We want the thickness of a film with (010) faces that brings the band gap of CsGeBr2Cl (Cm) to 3.010 eV, allowing 0.060 eV either way. Calculations with rSCAN in GPAW 26.7.0 settle this. The geometries come from an earlier relaxation with r2SCAN. We can only run the calculation at 4, 8, 12 and 16 Å.

To begin with, we calculate at 16 Å and get 2.611 eV. A first run at the outermost setting gave a value that was too low. The only way to go from there is toward the other end, so we tried 12 Å next and got 2.979 eV. That is inside the tolerance for a target of 3.010 eV, so we stop after two runs.